A target Debye temperature among crystals that contain silver

Which of 12 crystals that contain silver has a Debye temperature of 139.56 K, within 5.00 K? The Debye temperature is calculated with PET-OMat-S in UPET, one candidate at a time.

The mean nearest-neighbour distance of each candidate is known from earlier calculations:

| candidate | mean nearest-neighbour distance (Å) |
|---|---|
| Na3Ag3As2 (R-3m) | 2.80 |
| Cu3Ag3Sn2 (P2_1/m) | 2.69 |
| Al6Ag2AsP3Te4 (Fmm2) | 2.52 |
| Ni2AgTe4 (spinel) | 2.63 |
| CuAg3Pd2Sn2 (Pm) | 2.81 |
| CoAgPdSn (Pm) | 2.67 |
| Ag2GePbS4 (C2/m) | 2.67 |
| Li2Ag (P6/mmm) | 2.66 |
| Zn3Ag3Sn2 (Pmm2) | 2.83 |
| Fe2Co3Ag3 (P4mm) | 2.54 |
| Cu2AgPt (R-3m) | 2.68 |
| Co2NiAg (P4mm) | 2.48 |

Earlier results for crystals that contain silver show that those with a larger mean nearest-neighbour distance mostly have a lower Debye temperature. This guides the choice of the next candidate.

1. First comes Li2Ag, with a Debye temperature of 236.62 K.
2. The result is above the target. A crystal with a larger mean nearest-neighbour distance is next, Zn3Ag3Sn2 at 2.83 Å, and it gives 138.30 K.

That settles it: this is the crystal that was looked for.